Here the goal is a density of 2.59 g/cm³, to within 0.10 g/cm³, among 9 crystals that contain arsenic. I did the calculations one by one with AM05 in SIESTA.

I started from the mean atomic mass, which is known for all candidates:

```json
[
  {"candidate": "Ta5As4 (I4/m)", "mean atomic mass (u)": 133.83},
  {"candidate": "Ga4InAs5 (Imm2)", "mean atomic mass (u)": 76.83},
  {"candidate": "Al5AsP4 (R3m)", "mean atomic mass (u)": 33.37},
  {"candidate": "Cd3AsP (Cmme)", "mean atomic mass (u)": 88.63},
  {"candidate": "Ga4SbAs2P3 (R3m)", "mean atomic mass (u)": 64.34},
  {"candidate": "Ga2SbAs (R3m)", "mean atomic mass (u)": 84.03},
  {"candidate": "GaBSbAs (P3m1)", "mean atomic mass (u)": 69.30},
  {"candidate": "Al4AsP3 (Amm2)", "mean atomic mass (u)": 34.47},
  {"candidate": "AlIn2As3 (Imm2)", "mean atomic mass (u)": 80.23}
]
```

For crystals that contain arsenic, earlier results show that those with a higher mean atomic mass mostly have a higher density, so I used that to guide the choice.

I started with Ga4SbAs2P3, which gives 4.52 g/cm³.

With the value too high, the next candidate is Al4AsP3, with a lower mean atomic mass (34.47 u). It yields 2.68 g/cm³.

This crystal is the one I was searching for.